### Target density of states near the Fermi level for TiB (Pnma): search over thickness of a film with (001) faces

Using SIESTA with PBE, we vary the thickness of a film with (001) faces for TiB (Pnma) until its density of states near the Fermi level comes to 0.80 states/eV per atom, within 0.02 states/eV per atom. The available runs cover 4.5, 6.8, 9.1 and 11.3 Å and no other settings.

Starting from 11.3 Å, the calculation returns 0.69 states/eV per atom. Run one was made at the edge of the available settings. Its value was too low, which leaves settings on one side only. Setting 9.1 Å comes next and gives 0.72 states/eV per atom. The last step went the right way but not far enough, so we continue to 6.8 Å. It gives 0.81 states/eV per atom. With this, the target is met and the search is complete.